### Determination of the pressure at which Al2Ga5SbAs6 (R3m) attains a target density

The pressure at which the density of Al2Ga5SbAs6 (R3m) reaches 4.711 g/cm³, within 0.020 g/cm³, was sought by calculations at the MACE-MPA-0 level with MACE. Calculations can be performed only at the following settings: 0, 2, 4, 6 and 8 GPa.

The search was started at 4 GPa. The result was 4.985 g/cm³. So far the result is too high. It is known that pressure raises the density. Accordingly, 0 GPa is chosen as the next setting, and 4.722 g/cm³ is obtained. This lies within the tolerance, and the search is ended.